Calculations with r2SCAN in the unnamed code were used to find the pressure at which the lattice parameter c of ThLi2N2 (P-3) came to 5.34 Å, to within 0.01 Å. Runs were available for 0, 3, 6 and 9 GPa, and only for these.

The first run, at 0 GPa, gave 5.50 Å. It is known that pressure usually shortens the lattice parameters. With the value too high, 3 GPa was chosen next and gave 5.44 Å.

Taking a straight line through the previous two runs, the target lay at about 8.0 GPa. 9 GPa was the nearest setting available and gave 5.34 Å. With this the target of 5.34 Å was met within the tolerance, and the search stopped.

All runs are collected in the table below, in the sequence in which they were performed.

\begin{tabular}{lr}
\hline
pressure (GPa) & c (Å) \\
\hline
0 & 5.50 \\
3 & 5.44 \\
9 & 5.34 \\
\hline
\end{tabular}